Question: what uniaxial strain along x gives ZnGeP2 (chalcopyrite) a band gap of 1.00 eV, within 0.01 eV? Runs at several settings with PBE in the unnamed plane-wave code answer it. The available settings are 0, +0.75, +1.5, +2.25 and +3 %. Runs at other values are not possible.

The first run, at 0 %, gives 1.14 eV. Next run: +0.75 %, which gives 1.11 eV. It was chosen because the first run used a setting at one end of the range and gave too high a value, so all remaining candidates lie on one side. A linear estimate through the two latest runs points to about +3.50 %. Taking the nearest setting, +3 %, we obtain 0.94 eV. Drawing a straight line through the last two points puts the target near +2.21 %. We run at +2.25 %, the closest setting, and get 1.00 eV. The result falls within the tolerance. No further runs are needed.